Calculations with r2SCAN, carried out in VASP 6.6.1, are used to find the share of Ti replaced by Hf at which Ba2SrTi3O9 (Cmmm) has a density of 6.6 g/cm³, to within 0.1 g/cm³. At settings other than 0, 33.3, 66.7 and 100 %, no runs could be done.

The calculation at 0 % serves as a starting point and gives 5.7 g/cm³. The first run was made at one end of the available range of settings, and its value was too low. Only settings on one side therefore remain, and the next run, at 66.7 %, gives 7.4 g/cm³. A straight line through the last two runs reaches the target at about 35 %. The nearest available setting is 33.3 %, which gives 6.6 g/cm³. The deviation from the target is now within the tolerance, and the search is concluded.